For Si2GeSn3N8 (Pm), the goal is a volume per atom of 13.81 Å³ within 0.01 Å³, and the strain along [001] under uniaxial stress that gives it is sought through SevenNet-0 calculations in SevenNet. The available settings were limited to -2, -1, 0, +1 and +2 %.

The first run, at 0 %, gives 13.90 Å³. The value so far is too high. Since stretching a crystal usually gives it more volume, the next setting is -2 %, which gives 13.81 Å³. Here the target of 13.81 Å³ is met within the tolerance, after two runs in total.